Question: which of 9 crystals of space group R-3m has a volume per atom of 9.89 Å³, within 0.80 Å³? Method: PBE in VASP, one candidate per run. The mean atomic mass is available for all candidates before the search. The list follows.

| candidate | mean atomic mass (u) |
|---|---|
| GaAlN2 | 31.2 |
| CuO | 39.8 |
| NaCrO2 | 26.7 |
| B3N2 | 12.1 |
| Ca2B | 30.3 |
| Ge2F3 | 40.5 |
| Se3S2 | 60.2 |
| MgSn2O3 | 51.6 |
| GeSn2Se3 | 91.2 |

The choice is guided by earlier results for crystals of space group R-3m. In these, a higher mean atomic mass mostly comes with a larger volume per atom.

1. The first run is for Ca2B. Its volume per atom is 29.41 Å³.
2. Too high. B3N2 is chosen next for its lower mean atomic mass of 12.1 u. The result is 5.69 Å³.
3. Below the target. The search turns to NaCrO2, whose mean atomic mass is 26.7 u, a higher value. Its result is 10.36 Å³.

This crystal is the one sought. The search ends.